### A screen of films that contain gallium by electron affinity

The runs below search 12 films that contain gallium for one whose electron affinity is 3.81 eV, allowing 0.04 eV either way. Each run covers one candidate and uses AM05 in SIESTA. The geometries were not relaxed with the method used for the values here, but with PBE. The table below lists the band gap of each candidate, taken from earlier calculations.

| candidate | crystal structure | film | band gap (eV) |
|---|---|---|---|
| Ga3SbAs2(11-20) | P3m1 | 8.4 Å | 0.974 |
| AlGaSbAs(11-20) | R3m | 8.5 Å | 0.961 |
| GaSe(11-20) | NiAs type | 7.7 Å | 0.784 |
| AlGaIn2N4(010) | Cm | 5.0 Å | 0.639 |
| GaInP2(11-20) | P3m1 | 8.1 Å | 1.720 |
| AlGa2InAs4(11-20) | R3m | 8.3 Å | 1.229 |
| Ga2S3(010) | Cc | 6.6 Å | 2.023 |
| GaAl3N4(010) | Cm | 7.9 Å | 2.458 |
| GaAgSe2(110) | I-42d | 4.3 Å | 2.289 |
| Al2Ga3Sb5(11-20) | R3m | 8.8 Å | 0.785 |
| GaInSb2(11-20) | R3m | 9.1 Å | 0.724 |
| Ga3AlAs4(010) | Cm | 6.1 Å | 0.366 |

Within films that contain gallium, previous results show an opposite trend between the two properties: as the band gap increases, the electron affinity mostly decreases. The next candidate is chosen with this in mind. For the first candidate, AlGaIn2N4(010), the calculation gives 4.42 eV. To bring the result down, the search picks a crystal with a larger band gap: GaInP2(11-20) (1.720 eV). It gives 3.53 eV. Drawing a straight line through the last two points gives a band gap of roughly 1.380 eV for the target, and the nearest remaining candidate, AlGa2InAs4(11-20) (1.229 eV), yields 3.71 eV. By a linear estimate from the last two results, the target corresponds to a band gap near 0.956 eV. The closest remaining candidate is AlGaSbAs(11-20) (0.961 eV), which yields 3.81 eV. The search stops here, since this crystal is the one that was looked for.